## Finding the share of W replaced by Zr that gives WMo2 (CdI2 type) the wanted lattice parameter a

I want to know at which share of W replaced by Zr the lattice parameter a of WMo2 (CdI2 type) comes to 4.434 Å, within 0.002 Å. To find out, I run PBEsol calculations in Quantum ESPRESSO 7.5. I can only run the calculation at the following settings: 0, 11.11, 16.67 and 25 %.

At 16.67 % the calculation gives 4.451 Å.

The value so far is too high, but I do not yet know which way to go. A second run at 25 % gives 4.464 Å.

A straight line through the last two runs reaches the target at about 5.8 %. The nearest setting available is 11.11 %, which gives 4.447 Å.

Fitting a straight line through the two latest runs, I estimate 0.5 %. At 0 %, the closest setting available, the value is 4.434 Å.

This result lies within the tolerance of the target value, so no further run is needed.